## A wanted Young's modulus and where to find it among crystals of space group Pm-3m

Our task is to find, among 13 crystals of space group Pm-3m, a crystal with a Young's modulus of 50 GPa, within 10 GPa. Each candidate is calculated in turn with PET-OMAD-S, using UPET. Earlier calculations provide the volume per atom for each of the candidates, and we collect these values in the table that follows.

```
candidate  volume per atom (Å³)
Pb4Te3Se                   32.3
Li8Se3S                    16.9
Sc3PbC                     18.3
Cd3PbS4                    21.2
Ca4TeS3                    24.7
ScIn3N4                    12.3
BaCd3F8                    14.5
Ti4CN3                      9.4
Sr3PbSe4                   29.5
Ti3CdC                     14.7
La4P3S                     26.4
Al4PN3                     10.4
Sc3InN4                    11.5
```

Our choice is guided by earlier results for crystals of space group Pm-3m, in which a larger volume per atom mostly went along with a lower Young's modulus.

1. The first candidate is Sc3InN4, and the calculation gives a Young's modulus of 334 GPa.
2. This is too high, so a crystal with a larger volume per atom is chosen next: La4P3S, with a volume per atom of 26.4 Å³. It gives 67 GPa.
3. A straight line through the last two results puts the target at a volume per atom of about 27.3 Å³. Of the crystals left, Sr3PbSe4 comes nearest, with 29.5 Å³, and it gives 64 GPa.
4. Since the result is too high, Pb4Te3Se comes next. Its volume per atom of 32.3 Å³ is larger. The calculation gives 54 GPa.

With this result inside the tolerance, we have found the crystal we were looking for.